Among 11 crystals of space group Pmm2, we look for a crystal whose maximum zone-centre phonon frequency without LO shift equals 216 cm⁻¹ within 20 cm⁻¹. Each candidate is calculated in turn with SevenNet-l3i5 in SevenNet 0.13.0. The following table gives the mean nearest-neighbour distance of each candidate as obtained in earlier calculations.

| candidate | mean nearest-neighbour distance (Å) |
|---|---|
| Zn2Cd2TeSe3 | 2.5720 |
| InCuAg2 | 2.8543 |
| GaAg6Sb | 2.9232 |
| Ba3HfTi2O9 | 2.1368 |
| HfTi2Pb3O9 | 2.0340 |
| TiVN2 | 2.0816 |
| CaTi2PbO6 | 1.9741 |
| BeCdSeS | 2.3054 |
| Ti2TaMoSi4 | 2.5988 |
| Mg3AsP | 2.6186 |
| ScTaSn2O6 | 2.0141 |

We rely on earlier results for crystals of space group Pmm2, in which a larger mean nearest-neighbour distance mostly accompanies a lower maximum zone-centre phonon frequency without LO shift, to select among the candidates.

A first calculation for GaAg6Sb gives 135 cm⁻¹. This is too low, so we turn to a crystal with a smaller mean nearest-neighbour distance: InCuAg2, with 2.8543 Å, gives 160 cm⁻¹. The straight line through the last two results meets the target at a mean nearest-neighbour distance of about 2.7000 Å, so Mg3AsP, with 2.6186 Å, comes next. It gives 313 cm⁻¹. Search terminated without result. From the results so far and the search rule, the sought crystal should have a mean nearest-neighbour distance between 2.6186 Å and 2.8543 Å. None of the untried candidates falls in this interval. Closest value obtained: 160 cm⁻¹, for InCuAg2.